The question for Ga5Sb2AsP2 (Cm) is this: at which strain along [001] under uniaxial stress does its volume per atom come to 24.316 Å³, within 0.020 Å³? Calculations with SevenNet-0 in SevenNet will tell us. The calculations, however, can be carried out only at -4.5, -3, -1.5 and 0 %, so any answer has to come from among these settings.

At 0 %, the first calculation gives a value of 24.478 Å³. So far the result is too high. Physics tells us that stretching a crystal usually gives it more volume, and following that hint we move to -3 %, where the value comes out at 24.180 Å³. If we draw a straight line through the last two results, it meets the target at roughly -1.6 %. We therefore run at -1.5 %, the closest setting available, and obtain 24.328 Å³. The target is met at -1.5 % with 24.328 Å³, and the search has taken three runs.